## Search for a specific ionisation energy among films that contain aluminium

Among 9 films that contain aluminium, I looked for one with an ionisation energy of 5.254 eV (within 0.040 eV), calculating candidates one by one with PBEsol+D3(BJ) in SIESTA. The crystal structures had been relaxed with PBE before these calculations. Listed here is the band gap of each candidate, as obtained in earlier calculations.

```
candidate           crystal structure    film  band gap (eV)
AlInHgO4(11-20)                   R3m   8.4 Å            1.1
LiAlO2(11-20)                    R-3m   5.7 Å            3.5
AlAs(110)                 zinc blende  16.2 Å            1.0
AlInAs2(11-20)                    R3m   6.3 Å            0.5
AlInCdO4(11-20)                   R3m   6.7 Å            1.2
Al3Ga2Sb4As(11-20)                R3m   4.3 Å            1.4
Al2O3(0001)                      R-3c   6.6 Å            5.0
AlN(10-10)                   wurtzite   8.1 Å            2.6
Al3GaAs3P(010)                     Cm   6.0 Å            0.3
```

Among films that contain aluminium, a larger band gap has generally gone together with a higher ionisation energy in earlier results. The selection here is guided accordingly.

For the first candidate, Al2O3(0001), the ionisation energy comes out as 6.989 eV. Since the result is above the target, I chose a crystal with a smaller band gap, namely AlInAs2(11-20) (0.5 eV), which gave 5.128 eV. A linear estimate from the last two points places the target near a band gap of 0.8 eV. The closest remaining candidate is AlAs(110), at 1.0 eV, which yielded 5.260 eV. With this result, the crystal sought has been found, after three runs.